Among crystals of four elements, a crystal with the wanted minimum optical phonon frequency

Among 11 crystals of four elements, we look for one whose minimum optical phonon frequency comes to 28.12 cm⁻¹, with a tolerance of 4.00 cm⁻¹. We compute the minimum optical phonon frequency candidate by candidate, using PET-OMat-S in UPET. The following table shows the bulk modulus of the candidates, which earlier calculations provide.

| candidate | bulk modulus (GPa) |
|---|---|
| Al4Ni2AgRu (R-3m) | 148 |
| Ni2Pd2PtSi3 (Pm) | 146 |
| ScHfGaAu (F-43m) | 106 |
| Pd7IrSi6Ge2 (Pm) | 144 |
| Zn6Te2Se3S (P3m1) | 51 |
| YSc3GaN5 (R3m) | 183 |
| Co3RuSi3Ge (R3) | 196 |
| ScMnNi2P2 (Pmc2_1) | 124 |
| Sc3AlGaN5 (Cm) | 190 |
| Ce4CdCu2Au (Pmmm) | 65 |
| Li2La2Si2Sn (Cmc2_1) | 55 |

Earlier results for crystals of four elements show that those with a higher bulk modulus mostly have a higher minimum optical phonon frequency. I use this to guide the choice.

The first candidate is Co3RuSi3Ge, and its minimum optical phonon frequency is 144.23 cm⁻¹. This is above the target, so we pick a crystal with a lower bulk modulus next: Zn6Te2Se3S, with a bulk modulus of 51 GPa. It gives 27.78 cm⁻¹. The search stops here, after two runs, because this crystal meets the target closely enough.